# Screening of crystals of space group P-43m that contain phosphorus by elastic constant C44

One candidate at a time, PET-MAD-S 1.6 calculations in UPET 0.3.1 are used to find which of 15 crystals of space group P-43m that contain phosphorus reaches an elastic constant C44 of 88.61 GPa, to within 5.00 GPa. The mean nearest-neighbour distance of each candidate, taken from earlier calculations, is listed below.

```
candidate  mean nearest-neighbour distance (Å)
InB3P4                                   2.103
Al4P3N                                   2.129
In4As3P                                  2.599
In4SbP3                                  2.606
B4PN3                                    1.673
GaB3P4                                   2.046
Zn3As2P4                                 2.430
Al4PN3                                   1.992
Al4SbP3                                  2.430
Y4P2S3                                   2.674
Ga4Sb3P                                  2.513
In4AsP3                                  2.572
Y4P2Se3                                  2.747
Cu4SnP4                                  2.308
Al4AsP3                                  2.387
```

Previous results show that, for crystals of space group P-43m that contain phosphorus, the mean nearest-neighbour distances and elastic constants C44 mostly move in opposite directions: a larger mean nearest-neighbour distance goes with a lower elastic constant C44. The choice was made accordingly.

First run, Al4AsP3: elastic constant C44 59.03 GPa.

This is too low, so a crystal with a smaller mean nearest-neighbour distance is taken next: Cu4SnP4, with 2.308 Å. It gives 23.13 GPa.

Departure from the rule of thumb at Cu4SnP4: the result moved away from the target. More than the mean nearest-neighbour distance is involved. The search is continued. Since the result is too low, Al4PN3 follows, its mean nearest-neighbour distance being smaller at 1.992 Å. It gives 135.48 GPa.

From a straight line through the latest two points, a mean nearest-neighbour distance of about 2.124 Å is expected. Al4P3N (2.129 Å) is calculated next: 81.54 GPa.

The target corresponds, by a straight line through the two latest results, to a mean nearest-neighbour distance of about 2.111 Å. InB3P4 is closest at 2.103 Å. It gives 90.63 GPa.

With this result the search ends, since this crystal is the one being looked for.